The question was at which biaxial strain in the (001) plane PdPt3Si2Ge2 (Pm) would have a density of 11.56 g/cm³, to within 0.02 g/cm³. Calculations with PBEsol in CP2K were used to answer it. Because runs were possible at 0, +1, +2 and +3 % only, the search was restricted to this set of settings.

The first setting tried was 0 %, and the result was 11.79 g/cm³. At this point the value was too high. From physics, stretching a crystal usually lowers its density. Following this, +1 % was run next and gave 11.68 g/cm³.

The last two runs, joined by a straight line, pointed to about +2.1 %. Since the nearest available setting was +2 %, the run was made there. It gave 11.57 g/cm³. This met the target of 11.56 g/cm³ within the tolerance, so the search was complete.